For 11 films that contain iodine, an electron affinity of 2.42 eV is sought, within 0.20 eV. One candidate at a time is calculated, using PBEsol in Quantum ESPRESSO 7.5.

Values of mean nearest-neighbour distance from earlier calculations are available for all candidates. They are shown here.

```json
[
  {"candidate": "Cs2KI3(001)", "crystal structure": "–", "film": "10 Å, Cs at the surface", "mean nearest-neighbour distance (Å)": 3.50},
  {"candidate": "CsBaI3(100)", "crystal structure": "Pnma", "film": "9.1 Å", "mean nearest-neighbour distance (Å)": 3.45},
  {"candidate": "CaHgI2F2(11-20)", "crystal structure": "R-3m", "film": "7.8 Å", "mean nearest-neighbour distance (Å)": 2.40},
  {"candidate": "RbI(001)", "crystal structure": "–", "film": "8 Å, Rb at the surface", "mean nearest-neighbour distance (Å)": 3.56},
  {"candidate": "AgIO4(100)", "crystal structure": "I-42m", "film": "7.8 Å", "mean nearest-neighbour distance (Å)": 1.89},
  {"candidate": "PbI2(001)", "crystal structure": "rutile", "film": "4.7 Å", "mean nearest-neighbour distance (Å)": 2.96},
  {"candidate": "Cd2P3I(001)", "crystal structure": "C2/c", "film": "7.4 Å", "mean nearest-neighbour distance (Å)": 2.46},
  {"candidate": "KMgNiIO6(11-20)", "crystal structure": "P312", "film": "5.2 Å", "mean nearest-neighbour distance (Å)": 1.95},
  {"candidate": "Cu2HgI4(101)", "crystal structure": "I-42m", "film": "10.8 Å", "mean nearest-neighbour distance (Å)": 2.55},
  {"candidate": "Rb2KI3(001)", "crystal structure": "–", "film": "10 Å, Rb at the surface", "mean nearest-neighbour distance (Å)": 3.50},
  {"candidate": "Ca2IN(11-20)", "crystal structure": "R-3m", "film": "3.8 Å", "mean nearest-neighbour distance (Å)": 2.46}
]
```

It has been found for films that contain iodine that, where the mean nearest-neighbour distance is larger, the electron affinity is mostly smaller. This guides the search.

A first calculation is made for AgIO4(100). It gives 6.37 eV.

This is too high. So a crystal with a larger mean nearest-neighbour distance is taken next: CsBaI3(100), with 3.45 Å. It gives 2.29 eV.

The target of 2.42 eV is met by this crystal. The search stops here.